**Crystals of space group C2 with a chosen density**

Which of these 12 crystals of space group C2 has a density of 5.2 g/cm³, within 0.1 g/cm³? Each candidate is calculated in turn, with r2SCAN in GPAW. Known beforehand: the mean atomic mass of every candidate.

```
candidate,mean atomic mass (u)
Cd2Cu3AgGe2Te8,106
In5As3N2,83
ZrTi3Si4Ge4,53
Ta2Nb4CN2,86
ZnCdCu4Ge2Te8,100
ZrTiSi3Ge,49
SiGeSn2Se4S4,65
Ge2SnS6,51
ZnAlInTe2S2,75
ZrHfTi2Si6Ge2,57
Al2In4Sb3As3,92
Ti2GeO6,29
```

Earlier results for crystals of space group C2 show a trend. Those with a higher mean atomic mass mostly have a higher density. This guides the choice.

Cd2Cu3AgGe2Te8 is calculated first. It gives 6.0 g/cm³.

Too high. Next comes a crystal with a lower mean atomic mass, Al2In4Sb3As3 (92 u). Result: 5.2 g/cm³.

This is the crystal that was sought.